Runs with PBE in GPAW are used to determine the biaxial strain in the (001) plane at which CoIrSiGe (P2_1) has an in-plane stress of 5.77 GPa, within 0.60 GPa. Results can only be obtained for -3, -1.5, +1.5 and +3 %.

The first run, at +1.5 %, gives 3.41 GPa. At this stage the result is too low. It is known that more stretching needs more tensile stress, so the search moved to +3 %, which gave 5.50 GPa. The result is within the tolerance, and no further runs are needed.